The thickness of a film with (001) faces at which LaYO3 (C2/m) reaches a target ionisation energy

The aim of this experiment is to find the thickness of a film with (001) faces at which LaYO3 (C2/m) has an ionisation energy of 5.309 eV, with a tolerance of 0.005 eV. The runs use LDA in Quantum ESPRESSO. We can perform runs at 5.7, 11.4, 17.2 and 22.9 Å, but at no other settings.

Starting at 22.9 Å, the result is 5.333 eV.
The value obtained at the extreme setting used first is too high. This leaves only the settings on one side to be examined, beginning with 11.4 Å, for which the calculation gives 5.311 eV.
The deviation from the target is now within the tolerance. The search therefore ends after two runs.